**Screening crystals of three elements for a target effective hole mass**

Which of the 10 crystals of three elements has an effective hole mass of 2.8 mₑ, to within 0.1 mₑ? The effective hole mass is calculated for one candidate at a time with PBE in GPAW 26.7.0. The band gap of each candidate is known from earlier calculations and is listed below.

```
candidate         band gap (eV)
Na3Li3Sb2 (P3m1)           0.93
SiAs2O7 (P6_3/m)           2.90
Na4Br3Cl (Pm-3m)           4.27
LiBS2 (I-42d)              2.52
SrWO4 (I4_1/a)             4.44
Al5AuS8 (F-43m)            1.00
CdSnS3 (R-3)               0.32
Cs4Sb3P3 (Cm)              0.52
GaInP2 (P-4m2)             0.75
ZnCd3S4 (P-43m)            1.19
```

Among crystals of three elements, a larger band gap has mostly gone with a larger effective hole mass in earlier results. The search uses this to decide which candidate to try.

The search starts with Al5AuS8. Its effective hole mass comes out at 0.9 mₑ. The last result is short of the target, so the search moves to Na4Br3Cl, which has a larger band gap (4.27 eV). It returns 1.1 mₑ. As the value falls short of the target, a crystal with a larger band gap is chosen next. This is SrWO4, at 4.44 eV, and the result is 2.7 mₑ. The value is close enough to 2.8 mₑ, so this is the crystal required.